At what share of S replaced by Se does the formation energy of ZrS2 (P2_1/c) reach -1.4739 eV/atom, within 0.0100 eV/atom? We answer this with calculations using PET-MAD-S 1.6 in UPET 0.3.1. Only the following settings are available for runs: 0, 37.5, 62.5, 75 and 100 %.

A first calculation at 37.5 % yields -1.6440 eV/atom.

This is too low, and one run cannot tell us which way to go. A second run at 62.5 % gives -1.5728 eV/atom.

From a straight line through the last two points we estimate 97 %. The closest setting available is 100 %, giving -1.4804 eV/atom.

That is within the tolerance, and the search is complete.